## Finding the pressure that gives ReB2 (P6_3/mmc) the wanted lattice parameter c

We want to find the pressure at which ReB2 (P6_3/mmc) has a lattice parameter c of 7.464 Å, give or take 0.001 Å. To find it, we run r2SCAN in VASP. The set of possible runs is limited to 0, 1.5, 3 and 6 GPa.

So first we try 0 GPa. That gives 7.471 Å. The value so far is too high. We know that pressure usually shortens the lattice parameters, so the next setting should lie on the side that corrects this. That points to 1.5 GPa, which gives 7.464 Å. This is close enough to the target of 7.464 Å, and we can stop.